# Biaxial strain in the (0001) plane as a control parameter for the density of states near the Fermi level of Co3RuSi3Ge (R3)

At which biaxial strain in the (0001) plane does the density of states near the Fermi level of Co3RuSi3Ge (R3) reach 0.306 states/eV per atom, within 0.005 states/eV per atom? This section answers the question with r2SCAN calculations in VASP 6.6.1. The geometries had been optimized with PBEsol prior to the calculations reported here. Calculations are available only at -3, -2, -1 and 0 %.

At 0 %, the starting point, the value is 0.408 states/eV per atom. A value that is too high at the extreme setting of the range leaves only one direction open. The search continued with -1 % and obtained 0.363 states/eV per atom.

A straight line through the previous two results crosses the target at about -2.3 %. Taking the nearest available setting, -2 %, yields 0.330 states/eV per atom. A linear estimate from the last two runs places the target near -2.7 %. The closest setting that can be used is -3 %, and it yields 0.307 states/eV per atom. The result is close enough to 0.306 states/eV per atom to lie within the tolerance, so the search stops here.